### Pressure and the lattice parameter a of Ta3SbO10 (P4mm)

I wanted to know at which pressure the lattice parameter a of Ta3SbO10 (P4mm) reaches 5.252 Å, within 0.001 Å. I answered this with calculations using PBEsol in VASP 6.6.1. Only the settings 0, 3, 6 and 9 GPa are open to calculation here.

My first run was at 0 GPa, and the result is 5.276 Å.

So far the value is too high. Since pressure usually shortens the lattice parameters, I moved to 6 GPa, which gives 5.253 Å.

With this result the search is finished, after two runs in total.